For a set of 10 crystals of four elements, the task is to find one with a volume per atom of 16.1 Å³, within 0.5 Å³. Candidates are calculated one by one with BEEF-vdW in VASP 6.6.1. For every candidate, the mean atomic mass is known beforehand, as shown below.

| candidate | mean atomic mass (u) |
|---|---|
| Ti4PdPt3Ge4 (P-43m) | 97.8 |
| MgCu2SiSe4 (I-42m) | 61.9 |
| TaNb2Al7Ni2 (Cm) | 56.1 |
| BaBiAsO6 (P312) | 57.5 |
| ZnCdC2N4 (R-3m) | 32.2 |
| Mg2AlAgSe4 (I-42m) | 62.4 |
| CdAu2GeS4 (Amm2) | 88.4 |
| CaBiAsO6 (P312) | 46.7 |
| ZrHfGe2O8 (I-4) | 45.2 |
| SrBiAsO6 (P312) | 51.9 |

The choice was guided by earlier results for crystals of four elements, among which those with a higher mean atomic mass mostly also have a larger volume per atom. Starting with CdAu2GeS4, the calculated volume per atom is 24.5 Å³. Because this is too high, we move to a lower mean atomic mass and calculate BaBiAsO6, whose mean atomic mass is 57.5 u. This gives 16.2 Å³. The result matches the target of 16.1 Å³ within the tolerance, so this crystal is the one sought.